Goal: among 13 crystals of space group P3m1, one with a minimum direct gap of 2.126 eV, within 0.060 eV. Candidates run one by one with r2SCAN+D3(BJ) in GPAW 26.7.0. Geometries come from an earlier relaxation with PBE. Each candidate with its known mean atomic mass:

```json
[
  {"candidate": "MgZnCdSe3", "mean atomic mass (u)": 73},
  {"candidate": "MgZn3Te4", "mean atomic mass (u)": 91},
  {"candidate": "GaAlAs2", "mean atomic mass (u)": 62},
  {"candidate": "GaAlP2", "mean atomic mass (u)": 40},
  {"candidate": "GaInP2", "mean atomic mass (u)": 62},
  {"candidate": "ZnS", "mean atomic mass (u)": 49},
  {"candidate": "ZnBeTeSe", "mean atomic mass (u)": 70},
  {"candidate": "AlIn5P6", "mean atomic mass (u)": 66},
  {"candidate": "GaAlSb2", "mean atomic mass (u)": 85},
  {"candidate": "CdGePN", "mean atomic mass (u)": 58},
  {"candidate": "MgZnCdTe3", "mean atomic mass (u)": 97},
  {"candidate": "MgZnCdS3", "mean atomic mass (u)": 50},
  {"candidate": "Cd2HgSe3", "mean atomic mass (u)": 110}
]
```

Earlier results for crystals of space group P3m1 show that those with a higher mean atomic mass mostly have a smaller minimum direct gap. This guides the choice.

1. Run 1 is GaAlSb2, with minimum direct gap at 0.642 eV.
2. That is too low, so the next candidate has a lower mean atomic mass: GaAlP2, with 40 u. It gives 2.077 eV.

This is the crystal sought, found after two runs.